## A screen of crystals that contain vanadium for a chosen minimum direct gap

Among 12 crystals that contain vanadium, we look for a minimum direct gap of 3.0 eV, give or take 0.1 eV. The candidates are calculated one after another using PBEsol in VASP.

From earlier calculations we already know the mean nearest-neighbour distance of each candidate:

| candidate | structure | mean nearest-neighbour distance (Å) |
|---|---|---|
| LaLuV2O8 | I-4m2 | 1.8173 |
| YScV2O8 | I-4 | 1.8177 |
| Li3VO4 | Pnma | 1.7999 |
| Li4YVO6 | C2 | 1.9668 |
| Na2SrV4O12 | P4/nbm | 1.8099 |
| VAg3O4 | C2/c | 1.8986 |
| NaVS3 | R3c | 2.2678 |
| VGaO4 | P-42_1m | 1.8128 |
| TaVSb2O10 | Amm2 | 1.8401 |
| VInSi2O8 | I-4m2 | 1.7025 |
| VTlC2 | R3m | 1.9607 |
| YV2BiO8 | I-4 | 1.8359 |

In earlier results for crystals that contain vanadium, mean nearest-neighbour distance and minimum direct gap mostly move in opposite directions: a larger mean nearest-neighbour distance tends to mean a smaller minimum direct gap.

1. We start with YV2BiO8, whose minimum direct gap comes out as 2.4 eV.
2. We need to go up, so we try a smaller mean nearest-neighbour distance: Li3VO4 at 1.7999 Å, which gives 3.9 eV.
3. From a straight line through the last two points, the target should sit at a mean nearest-neighbour distance of about 1.8215 Å. YScV2O8, at 1.8177 Å, is the closest one left and gives 2.5 eV.
4. Since the result is below the target, we pick a crystal with a smaller mean nearest-neighbour distance, namely Na2SrV4O12 (1.8099 Å). It gives 3.0 eV.

This is close enough, so the search ends with this crystal after four runs.